**A search among crystals that contain strontium for a given transverse speed of sound**

This search looks among 13 crystals that contain strontium for one with a transverse speed of sound of 2.8 km/s, within 0.1 km/s. Candidates are calculated one by one with MACE-MPA-0 in MACE.

Earlier calculations report the volume per atom for all candidates. The values are collected in the following table.

| candidate | structure | volume per atom (Å³) |
|---|---|---|
| Sr3HfTa2O9 | Cmmm | 13.659 |
| SrHfO3 | cubic perovskite | 14.197 |
| BaSr2Nb3O9 | P4/mmm | 13.807 |
| Sr5TeSe4 | I4/m | 32.544 |
| SrEu3O4 | Pm-3m | 16.778 |
| SrGe4 | I4/mmm | 23.339 |
| Sr2GaSbO6 | P4/mmm | 12.890 |
| SrNb2PbO6 | Fm-3m | 13.817 |
| SrCaSn2O6 | Pmm2 | 13.832 |
| BaSrZrGeO6 | F-43m | 13.305 |
| SrSn2PbO6 | Fm-3m | 13.904 |
| Sr2NbRuO6 | P4/mmm | 13.185 |
| SrCaZr2O6 | Cmmm | 14.059 |

Among crystals that contain strontium, a larger volume per atom mostly goes with a lower transverse speed of sound. This follows from earlier results and guides the search.

The first candidate is Sr2NbRuO6. Its transverse speed of sound comes out at 3.3 km/s. The result is above the target. The next choice is SrEu3O4, with a larger volume per atom of 16.778 Å³. It gives 2.8 km/s. This is the crystal we were looking for. No more candidates are needed.